A target lattice parameter b of 3.2751 Å, with a tolerance of 0.0080 Å, is set for WAsI (Pm). The required share of I replaced by Br is located by calculations with rev-vdW-DF2 in VASP. Runs are possible only at the following settings: 0, 25, 50, 75 and 100 %.

The search is started at 0 %, where 3.4231 Å is obtained.

The first run was made at one end of the available settings, and its value was too high. Only settings on one side remain, so 25 % was run next. It gave 3.3882 Å.

The change was in the right direction but too small. A further step to 75 % is made and gives 3.3120 Å.

A straight line through the last two runs reaches the target at about 99 %. The nearest available setting, 100 %, gives 3.2717 Å.

The result is close enough to 3.2751 Å, so the search is ended. In total, four runs were made.